Search over share of Al replaced by Ga for a target density of states near the Fermi level in ScAl2 (cubic Laves)

We have been determining, by calculation with PBEsol in VASP, which share of Al replaced by Ga gives ScAl2 (cubic Laves) a density of states near the Fermi level of 0.460 states/eV per atom to within 0.004 states/eV per atom. The calculations could only be carried out at 0, 25, 50, 75 and 100 %, so the answer has to be read from these settings.

Our starting point was 25 %, where the calculation gave 0.526 states/eV per atom. Since the value was above the target and one run alone gave no indication of direction, we tried 75 % next and obtained 0.484 states/eV per atom.

The direction was right but the step was too small, so the following run went further, to 100 %, where we found 0.460 states/eV per atom. That is close enough to the target of 0.460 states/eV per atom, and no further runs were needed.